Screening films with (110) faces for a given density of states near the Fermi level

Question: which of 10 films with (110) faces reaches a density of states near the Fermi level of 0.87 states/eV per atom, within 0.02 states/eV per atom? Candidates are taken one by one and calculated with PBE in CP2K 2026.2.

The table below collects the mean nearest-neighbour distance for every candidate, as found in earlier calculations.

| candidate | crystal structure | film | mean nearest-neighbour distance (Å) |
|---|---|---|---|
| HfNbCN(110) | P4/mmm | 9.0 Å | 2.162 |
| TiAl(110) | P4/mmm | 14.0 Å | 2.802 |
| NiRuSi2(110) | – | 8 Å, Ru at the surface | 2.439 |
| InN(110) | rock salt | 11.5 Å | 2.307 |
| NaLa2Tl3(110) | – | 8 Å, La at the surface | 3.331 |
| ScAg(110) | CsCl type | 7.2 Å | 2.904 |
| ZrTiN2(110) | P4/mmm | 4.5 Å | 2.126 |
| Mo(110) | bcc | 6.7 Å | 2.677 |
| ZnNi(110) | P4/mmm | 7.7 Å | 2.489 |
| LaPtGe(110) | I4_1md | 4.6 Å | 2.609 |

Among films with (110) faces, a larger mean nearest-neighbour distance has mostly gone with a higher density of states near the Fermi level in earlier results. The search uses this to pick candidates. The search begins with ZnNi(110), whose density of states near the Fermi level is 0.49 states/eV per atom. Below the target. Next is ScAg(110), with a mean nearest-neighbour distance of 2.904 Å, which is larger. The calculation gives 1.25 states/eV per atom. Through the last two results a straight line suggests a mean nearest-neighbour distance near 2.696 Å. Mo(110), at 2.677 Å, is the nearest of the remaining candidates and gives 1.01 states/eV per atom. From the last two results, a straight line meets the target at a mean nearest-neighbour distance of roughly 2.545 Å. Among those left, LaPtGe(110) is nearest with 2.609 Å, and its result is 0.58 states/eV per atom. Summary after four runs: the wanted crystal should have a mean nearest-neighbour distance somewhere between 2.609 Å and 2.677 Å, going by the results and the rule behind the search. The untried candidates all lie outside this range, so the search ends here. The closest value obtained was 1.01 states/eV per atom, for Mo(110).